### Memo: biaxial strain in the (10-10) plane needed to reach a target density for Ni3Pb2Se2 (R-3m)

The task is to locate the biaxial strain in the (10-10) plane at which Ni3Pb2Se2 (R-3m) reaches a density of 9.859 g/cm³, with a tolerance of 0.010 g/cm³. Calculations were done with PBEsol in VASP. Runs are available only at -1.5, -0.75, 0, +0.75 and +1.5 %.

The first run, at 0 %, gives 9.743 g/cm³.

So far the value is too low, and stretching a crystal usually lowers its density. On that basis -0.75 % is next. Outcome: 9.804 g/cm³.

A straight line through the last two runs reaches the target at about -1.43 %. The nearest available setting is -1.5 %, which gives 9.862 g/cm³.

Since this is within tolerance, the search ends after three runs.